The task is to find, among 12 crystals that contain titanium, a crystal whose net spin moment per atom is 0.247 μB within 0.020 μB. Each candidate is calculated in turn with WC, using SIESTA.

Earlier calculations have provided the density of states near the Fermi level for every candidate. These are collected in the following table.

```
candidate  structure  DOS within 0.2 eV of the Fermi level (states/eV per atom)
TiNbO4         I-4m2                                                      0.636
TiAu       CsCl type                                                      1.249
La3TiO6        P-62m                                                      0.444
Sc3TiO6        P-62m                                                      0.478
TiVO4           Cmmm                                                      0.466
Ti2FeRuO6         R3                                                      0.534
Y3TiO6         P-62m                                                      0.477
TiSn          P6_3mc                                                      1.010
TiAg       CsCl type                                                      0.859
TiCrPb2O6     P4/mmm                                                      0.299
TiMnPb2O6     P4/mmm                                                      0.162
TiCo       CsCl type                                                      1.099
```

Among crystals that contain titanium, a higher density of states near the Fermi level has mostly gone with a larger net spin moment per atom in earlier results, and this guides which candidate to try.

1. Starting with La3TiO6, the calculation gives 0.067 μB.
2. That is too low, so we turn to a crystal with a higher density of states near the Fermi level: TiAg, whose density of states near the Fermi level is 0.859 states/eV per atom. It gives 0.520 μB.
3. The straight line through the last pair of results reaches the target at a density of states near the Fermi level of about 0.609 states/eV per atom. We therefore take TiNbO4, whose density of states near the Fermi level is 0.636 states/eV per atom, and find 0.092 μB.

Taking the results so far together with the rule that has guided the search, the crystal we are looking for should have a density of states near the Fermi level between 0.636 states/eV per atom and 0.859 states/eV per atom. None of the candidates not yet tried falls within that range, so the search ends here. The closest result was that of TiNbO4, at 0.092 μB.